There are 13 crystals that contain lead to choose from, and the one wanted has a band gap of 0.9 eV, to within 0.1 eV. Its band gap is found by calculations with HSE06 in VASP, done for one candidate after another. A separate method, PBE, was used to relax the crystal structures before these calculations were made.

The table below lists the known mean atomic mass for each of the candidates.

```
candidate	mean atomic mass (u)
ZrTi2Pb3O9 (P-3m1)	64
Na6PbO5 (I4mm)	35
BaTiSnPbO6 (P4_2/mmc)	61
Pb2ClOF (Cmme)	97
Pb2SeS (P3m1)	131
Pb3Bi2 (P-3m1)	208
Pb5Te3SeS (I4mm)	153
SrPbO3 (cubic perovskite)	69
CsPbCl3 (Amm2)	89
ScTaPb2S6 (C2/m)	83
Pb5Te4S (I4/mmm)	158
Sn2Pb3Te3Se2 (I4mm)	140
Sr2TiPbO6 (P4/mmm)	53
```

For crystals that contain lead, previous calculations suggest that a higher mean atomic mass usually goes together with a smaller value of the band gap. The search made use of this trend.

1. For the first candidate, Pb3Bi2, the calculated band gap is 0.0 eV.
2. The result lies below the target, so Pb5Te4S is tried next, as its mean atomic mass is lower (158 u). It gives 0.9 eV.

This is within the tolerance of the target, so this crystal is the one that was looked for.